The question was at which pressure the mean nearest-neighbour distance of Al3Co2CuW2 (Pmmm) comes to 2.5568 Å, within 0.0020 Å. I answered it by calculations with PBE in Quantum ESPRESSO 7.5. Only the settings 0, 4, 8 and 12 GPa can be run, and no values in between.

The starting point was 0 GPa, where the result was 2.5723 Å.

With the result too high, I relied on the fact that pressure usually brings the atoms closer together. That points towards 4 GPa, which gave 2.5566 Å.

With this result the target is met within the tolerance, after two runs.